**How share of N replaced by As controls the bulk modulus of InN (zinc blende)**

Calculations in VASP with PBEsol are used here. They should find the share of N replaced by As at which InN (zinc blende) reaches a bulk modulus of 55 GPa, within 4 GPa. The choice of settings is fixed. Calculations can be done at 0, 25, 50, 75 and 100 %, and at no other values.

The first run, at 0 %, gives 135 GPa. Because the first run sat at the end of the range and came out too high, only one side can be searched. 25 % is tried next. It yields 104 GPa. By a straight line through the last two points, the target lies at about 65 %. The run at 75 %, the nearest setting, gives 67 GPa. A straight line through the last two runs reaches the target near 91 %. The closest available setting is 100 %. It gives 56 GPa. This is within the tolerance. The search ends.

All runs so far appear in the next table. They are given in the order in which they were made.

| share replaced (%) | bulk modulus (GPa) |
|---|---|
| 0 | 135 |
| 25 | 104 |
| 75 | 67 |
| 100 | 56 |